The task is to find the pressure giving TiSi2 (Fddd) a lattice parameter c of 8.432 Å, to within 0.008 Å. Runs are done with PBEsol in VASP. Runs are possible only at 0, 1.5, 3 and 6 GPa.

At 3 GPa, the first run gives 8.456 Å.

It is known that pressure usually shortens the lattice parameters. With the value too high, the next setting is 6 GPa, and it gives 8.417 Å.

The target of 8.432 Å lies between the results for 3 GPa and 6 GPa, which are neighbouring settings, but neither result is within tolerance. The closest is 6 GPa, with 8.417 Å. A straight line between the two results reaches the target at about 4.8 GPa.